Calculations with PBEsol in Quantum ESPRESSO search 8 films that contain calcium for an electron affinity of 3.81 eV, within 0.09 eV. One candidate is calculated at a time. For each candidate, the band gap was calculated earlier. These values appear below.

<table>
<tr><th>candidate</th><th>crystal structure</th><th>film</th><th>band gap (eV)</th></tr>
<tr><td>CaBrCl(111)</td><td>–</td><td>8 Å, Br at the surface</td><td>4.88</td></tr>
<tr><td>BaCaS2(11-20)</td><td>R-3m</td><td>4.2 Å</td><td>2.78</td></tr>
<tr><td>Ca2BrF3(010)</td><td>–</td><td>7 Å, Br at the surface</td><td>5.15</td></tr>
<tr><td>Ca3Mo3Se4O8(001)</td><td>–</td><td>8 Å, Se at the surface</td><td>0.97</td></tr>
<tr><td>CaMgO4(001)</td><td>P2_1/c</td><td>10.3 Å</td><td>3.08</td></tr>
<tr><td>CaLi2SiO4(100)</td><td>I-42m</td><td>7.6 Å</td><td>3.73</td></tr>
<tr><td>CaAl2O4(010)</td><td>P2_1/m</td><td>9.4 Å</td><td>4.03</td></tr>
<tr><td>Rb2CaHfSe4(010)</td><td>C2/m</td><td>4.0 Å</td><td>2.49</td></tr>
</table>

In films that contain calcium, the band gap and the electron affinity mostly move in opposite directions, as earlier results show. Those with a larger band gap thus tend to have a smaller electron affinity. This guided the search.

First, BaCaS2(11-20) is tried. It gives an electron affinity of 1.69 eV. This falls short of the target. Ca3Mo3Se4O8(001) is chosen next, since its band gap of 0.97 eV is smaller. The result is 4.77 eV. This exceeds the target. Rb2CaHfSe4(010) is chosen next, since its band gap of 2.49 eV is larger. The result is 2.57 eV. Of the values computed in three runs, the one for Ca3Mo3Se4O8(001) (4.77 eV) came closest. By those results and the search rule, the wanted crystal should have a band gap between 0.97 eV and 2.49 eV. No untried candidate falls there, so the search ends without a result.